Calculations with PBEsol in CP2K were run on one candidate at a time to find which of 12 crystals that contain ruthenium had a mean nearest-neighbour distance of 2.727 Å, within 0.030 Å.

For each candidate, the mean atomic mass was known beforehand:

| candidate | structure | mean atomic mass (u) |
|---|---|---|
| Sr2RuO4 | I4/mmm | 49 |
| Ta2RuN3 | P3 | 84 |
| Ni2IrRuSi4 | Pm | 65 |
| RuMo3 | P2_1/m | 97 |
| Ru3Si2 | P-6m2 | 72 |
| RuMoSi | half-Heusler | 75 |
| NiRu3 | Immm | 90 |
| RuMo | WC type | 99 |
| LiIn2Ru | Heusler | 84 |
| Ru3PbO8 | Cmmm | 53 |
| Ba2TiRuO6 | Fm-3m | 52 |
| Ru3Pb2Se2 | R-3m | 125 |

The choice was guided by earlier results for crystals that contain ruthenium: in most of them, a higher mean atomic mass came with a larger mean nearest-neighbour distance.

Starting with Ni2IrRuSi4, the result was 2.346 Å.

To bring the value up toward the target, RuMo was taken next for its higher mean atomic mass of 99 u. The result was 2.719 Å.

With a result within the tolerance around the target of 2.727 Å, this crystal was taken as the match after two runs.